Calculations with r2SCAN, run in VASP, are used to find the pressure that gives Ta3NbRu4 (Pmmm) a mean nearest-neighbour distance of 2.704 Å within 0.001 Å. Calculations are possible at 0, 1.5, 3 and 6 GPa and at no other settings.

A first run is made at 0 GPa. It gives 2.712 Å. It is known that pressure usually brings the atoms closer together. With the current value too high, this points to 3 GPa as the next setting, which gives 2.703 Å. This is within the tolerance, and the search ends here. For exactly 2.704 Å, interpolation between the runs gives a setting of about 2.67 GPa.